Matching a target density within a set of crystals with the rock-salt structure that contain oxygen

We want to find which of 9 crystals with the rock-salt structure that contain oxygen has a density of 6.69 g/cm³, within 0.20 g/cm³. We calculate the density for one candidate at a time with PBE in VASP. The table below lists the known mean atomic mass of each candidate.

\begin{tabular}{lr}
\hline
candidate & mean atomic mass (u) \\
\hline
SrO & 51.8 \\
BO & 13.4 \\
BaO & 76.7 \\
FeO & 35.9 \\
PbO & 111.6 \\
CO & 14.0 \\
CdO & 64.2 \\
CuO & 39.8 \\
PrO & 78.5 \\
\hline
\end{tabular}

Earlier results show a trend for crystals with the rock-salt structure that contain oxygen. When their mean atomic mass is higher, their density is mostly higher as well, so I let this guide the choice.

We begin the search with SrO. Its density comes out as 4.88 g/cm³. Since the last value is too low, the next candidate is BaO, with a higher mean atomic mass of 76.7 u. We obtain 5.76 g/cm³. The last two results suggest, by a straight line, a mean atomic mass of about 103.0 u for the target. Among the candidates left, PbO (111.6 u) is nearest, and its result is 10.21 g/cm³. From a linear estimate based on the last two results, we expect the target near a mean atomic mass of 84.0 u. The nearest remaining candidate is PrO, at 78.5 u, which yields 8.29 g/cm³. The search toward the target of 6.69 g/cm³ ends without a match. Based on the results and the rule I follow, the mean atomic mass should lie between 76.7 u and 78.5 u, but none of the candidates I have not yet tried falls there. The closest value belongs to BaO: 5.76 g/cm³.